For CaMn4O8 (R-3m), the biaxial strain in the (0001) plane is sought at which the mean nearest-neighbour distance equals 1.951 Å to within 0.001 Å. The calculations use PBEsol in Quantum ESPRESSO 7.5. Runs may be made at -1, -0.5, 0, +0.5 and +1 %. No other settings are possible.

At 0 %, the first calculation yields 1.945 Å.
It is known that stretching a crystal usually moves its atoms apart. With the current value too low, this points to +0.5 % as the next setting, which gives 1.948 Å.
By a linear estimate from the last two runs, the target lies near +1.00 %. The closest available setting, +1 %, gives 1.951 Å.
This meets the target: at +1 %, the value is 1.951 Å. In all, three runs were made.